Adjusting the share of Hg replaced by Mg to reach a set volume per atom in Hg2GeSe4 (I-4)

The share of Hg replaced by Mg at which the volume per atom of Hg2GeSe4 (I-4) attains 27.568 Å³, within 0.050 Å³, was located by means of optB88-vdW calculations in SIESTA. Runs are available at 0, 25, 50, 75 and 100 % and at no other settings.

We began at 75 %, which yielded 27.288 Å³. The value is too low, and one point alone does not indicate the direction of the trend. A second run at 100 % gave 27.020 Å³. A straight line through the last two points reaches the target at about 49 %. The nearest available setting is 50 %, which gave 27.553 Å³. The result is within the tolerance, and no further runs were needed. In total the search took three runs.